Let's find the share of Pb replaced by Hg at which the mean nearest-neighbour distance of PbS (rock salt) hits 2.8334 Å, within 0.0100 Å. We use VASP 6.6.1 with PBEsol for each run. The settings we can run are 0, 25, 50, 75 and 100 %, and those are the only ones available to us.

Starting at 75 %, we get 2.7853 Å. The result is too low, and we need a second point to know which way to move. At 25 % we get 2.8999 Å.

The linear estimate from the last two runs is about 54 %. We take 50 %, the nearest setting we have, which gives 2.8321 Å. That is within the tolerance, and the search stops after three runs.